Selecting a crystal by its mean nearest-neighbour distance from among crystals that contain indium

We search 9 crystals that contain indium for one whose mean nearest-neighbour distance equals 2.116 Å within 0.020 Å. Each candidate requires a calculation with PBE+D3, carried out in CP2K 2026.2. The table below lists the candidates together with their mean atomic mass, which is already known.

```
candidate,mean atomic mass (u)
AlIn2P3 (I-4m2),58.26
In4B4Bi5As3 (Pmm2),110.76
In2BP3 (I-4m2),55.56
AlGa2InBiSbAs2 (Pm),95.23
GaInSe2 (P-6m2),85.62
InBP2 (R3m),46.89
SrIn3 (P6_3/mmc),108.02
AlGaIn2Sb4 (P-4m2),101.67
GaIn2AsP2 (I-4m2),72.71
```

Earlier results for crystals that contain indium show that those with a higher mean atomic mass mostly have a larger mean nearest-neighbour distance. This guides the choice of the next candidate. The search opens with AlGaIn2Sb4. Its mean nearest-neighbour distance is 2.740 Å. This is too high, so a crystal with a lower mean atomic mass is chosen next: In2BP3, with a mean atomic mass of 55.56 u. It gives 2.321 Å. Too high. We move to a lower mean atomic mass and take InBP2, whose mean atomic mass is 46.89 u. The result is 2.129 Å. After three runs, InBP2 is found to have 2.129 Å, which meets the target of 2.116 Å.